We search 9 crystals that contain phosphorus for a crystal with a maximum zone-centre phonon frequency without LO shift of 390.28 cm⁻¹, accepting deviations up to 10.00 cm⁻¹. Each candidate is calculated separately with r2SCAN in VASP.

The following table lists the mean atomic mass of each candidate, which is already known.

| candidate | mean atomic mass (u) |
|---|---|
| In3SbAsP (P3m1) | 95.4 |
| CaCd2P2 (P-3m1) | 65.4 |
| AlInSbP (P3m1) | 73.6 |
| AlGaPN (Pmm2) | 35.4 |
| Mn2P (I4/mcm) | 46.9 |
| BeSnP2 (I-42d) | 47.4 |
| In4AsP3 (Amm2) | 78.4 |
| Ga4AsP3 (P-43m) | 55.8 |
| Al2GaInP4 (P3m1) | 45.3 |

In earlier results for crystals that contain phosphorus, those with a higher mean atomic mass have mostly shown a lower maximum zone-centre phonon frequency without LO shift, and the selection of candidates relies on this.

1. As the first candidate we take BeSnP2. Its maximum zone-centre phonon frequency without LO shift comes out at 565.81 cm⁻¹.
2. The result is above the target, so we continue with In4AsP3, a candidate with a higher mean atomic mass (78.4 u), and obtain 321.77 cm⁻¹.
3. By a straight line through the last two results, the target lies near a mean atomic mass of 69.7 u. AlInSbP comes closest among the rest (73.6 u) and gives 408.89 cm⁻¹.

In total, three runs were carried out, and the search ends without locating the wanted crystal. From the trend in the results and the guiding rule, its mean atomic mass ought to lie between 73.6 u and 78.4 u, but the remaining candidates all fall outside this window. The nearest value found belongs to AlInSbP and amounts to 408.89 cm⁻¹.